This section searches 15 crystals that contain silicon for a minimum direct gap of 0.50 eV, with a tolerance of 0.10 eV. Each candidate is calculated in turn with PBEsol using Quantum ESPRESSO 7.5. The geometries had been optimized with PBE prior to the calculations reported here. The table below lists each candidate together with its mean atomic mass, which is known beforehand.

| candidate | structure | mean atomic mass (u) |
|---|---|---|
| TiSiC2 | Pm | 25.0 |
| Si7Ge | P-43m | 33.7 |
| Si3Ge3N8 | Pm | 29.6 |
| SiGe | C2/m | 50.4 |
| ZrSiGeO6 | P2 | 32.0 |
| NaSi | I4_1/acd | 25.5 |
| SnSiO4 | R-3m | 35.1 |
| Cu2HgSiS4 | I-4 | 60.5 |
| Si2GeC3 | P3m1 | 27.5 |
| SiSn | zinc blende | 73.4 |
| SiGe3SnPbN8 | Pm | 48.9 |
| Si2GeSnO8 | Pmmm | 31.3 |
| ZnSiN2 | Pna2_1 | 30.4 |
| SiGe | wurtzite | 50.4 |
| HfSi4C5 | P3m1 | 35.1 |

Within crystals that contain silicon, earlier results link a higher mean atomic mass to a smaller value of minimum direct gap in most cases. The candidates are chosen accordingly.

1. Starting with Si2GeSnO8, the minimum direct gap is found to be 1.77 eV.
2. Because the result is too high, SiGe3SnPbN8 is calculated next. Its mean atomic mass of 48.9 u is higher, and it yields 0.62 eV.
3. This result is too high, so the next candidate has a higher mean atomic mass: SiGe (C2/m), with 50.4 u. It gives 0.56 eV.

This crystal fulfils the condition, which concludes the search.